At which biaxial strain in the (001) plane does the mean nearest-neighbour distance of TaAs (I4_1md) come to 2.6201 Å, within 0.0010 Å? Calculations with PBE, run in CP2K 2026.2, are used to answer this. No settings other than -2.25, -1.5, -0.75 and 0 % are available for runs.

First, 0 % is tried, giving 2.6229 Å.
So far the result is too high. It is known that stretching a crystal usually moves its atoms apart. The next setting was therefore -0.75 %, which gave 2.6198 Å.
The target of 2.6201 Å is met within the tolerance. The search is complete after two runs.